# How we set the band gap of KNaNbSbO6 (F-43m) by changing the biaxial strain in the (110) plane

We used VASP 6.6.1 with G0W0@PBE to work out which biaxial strain in the (110) plane gave KNaNbSbO6 (F-43m) a band gap of 3.92 eV, allowing 0.05 eV either way. Before any of this, the crystal structures had been relaxed with PBE. Only the settings -1.5, 0, +1.5 and +3 % are admissible for the calculations.

Our first try was at 0 %, which came out at 3.81 eV. The value so far was too low. One point could not tell us the direction, so a second run at +1.5 % was needed, and it gave 3.49 eV. The last move took us away from the target, so next we tried −1.5 %, on the other side. The result was 4.06 eV. We ran out of settings without a match. The neighbouring settings −1.5 % and 0 % bracketed 3.92 eV, yet both results missed the tolerance. Of the two, 0 % came closest, at 3.81 eV. Drawing a straight line between them put the target at roughly −0.7 %.